The task is to pick out, from 9 crystals of space group R3c, one that has an elastic constant C33 of 25.01 GPa within 6.00 GPa. We calculate the elastic constant C33 for a single candidate at a time with SevenNet-l3i5+D3(BJ), run in SevenNet.

For each candidate we also know the mean nearest-neighbour distance from previous calculations. These values are collected in the following table.

```
candidate  mean nearest-neighbour distance (Å)
AlInO3                                   1.938
MgSiO3                                   1.816
NaNbO3                                   2.005
Na3AsSe3                                 2.642
ZrZnO3                                   2.021
ScInO3                                   2.085
GaInS3                                   2.410
ScAlO3                                   1.918
LiTaO3                                   1.949
```

Earlier work on crystals of space group R3c shows a trend that helps here, since a larger mean nearest-neighbour distance tends to come with a lower elastic constant C33. Following this trend, we can pick the next candidate more sensibly.

The first candidate is AlInO3, and the calculation gives an elastic constant C33 of 240.12 GPa.

The result is too high. Following our rule, we turn to Na3AsSe3, which has a larger mean nearest-neighbour distance of 2.642 Å, and obtain 25.05 GPa.

So this is the crystal we were looking for, with a result close enough to 25.01 GPa. The search took two runs.